Among 11 crystals of space group C2/m, we look for one with a mean nearest-neighbour distance of 2.51 Å, to within 0.02 Å. Candidates are calculated one after another with MACE-MPA-0 in MACE 0.3.16.

The table below lists the mean atomic mass of every candidate, known beforehand.

| candidate | mean atomic mass (u) |
|---|---|
| Sc2InN3 | 41.13 |
| NaMnO2 | 27.48 |
| NbO2 | 41.63 |
| ScMnAu4 | 147.96 |
| Al2InCu3O6 | 37.95 |
| InNi2 | 77.40 |
| Co3Pd2 | 77.93 |
| HfTaSi4 | 78.63 |
| CrPdO2 | 47.60 |
| Zr2HfTiO8 | 44.73 |
| MgCuS2 | 37.99 |

For crystals of space group C2/m, earlier results link mean atomic mass and mean nearest-neighbour distance: where the mean atomic mass is higher, the mean nearest-neighbour distance is mostly larger. This trend guides the choice.

The first candidate is ScMnAu4, with a mean nearest-neighbour distance of 2.84 Å.

Above the target: the next choice is HfTaSi4, with a lower mean atomic mass of 78.63 u, giving 2.52 Å.

Its value matches the target of 2.51 Å within the tolerance, so this is the crystal we were looking for.